The goal is to find the share of As replaced by Sb that brings the lattice parameter c of Ga2In2As3P (C2) to 6.14 Å, with a tolerance of 0.02 Å. Each run is a PET-MAD-S 1.6+D3(BJ) calculation in UPET. In this exercise, calculations are limited to 0, 33.3, 66.7 and 100 %.

The first run, at 0 %, gives 5.83 Å. Our first run sat at the end of the range of settings, and its value came out too low. Only settings on one side remain, so we try 66.7 % next, which gives 6.05 Å. A straight line through the last two runs reaches the target at about 94 %. The nearest available setting is 100 %, which gives 6.15 Å. That is close enough to the target of 6.14 Å, and we stop after three runs.